Tuning the volume per atom of MnSe (NiAs type) by strain along [1-100] under uniaxial stress

This protocol describes a search for the strain along [1-100] under uniaxial stress at which the volume per atom of MnSe (NiAs type) equals 19.19 Å³ within 0.01 Å³. All runs use PET-OMat-S in UPET 0.3.1. In this protocol, the allowed settings are fixed to -1, -0.5, 0, +0.5 and +1 %. Intermediate settings cannot be run.

The starting point is 0 %, with a result of 19.12 Å³. Known from physics: stretching a crystal usually gives it more volume. With the current value too low, the search moves to +1 % and obtains 19.26 Å³. The last two runs, joined by a straight line, point to roughly +0.50 %. At +0.5 %, the nearest setting available, the result is 19.19 Å³. Since this value is within the tolerance, we stop here, after three runs.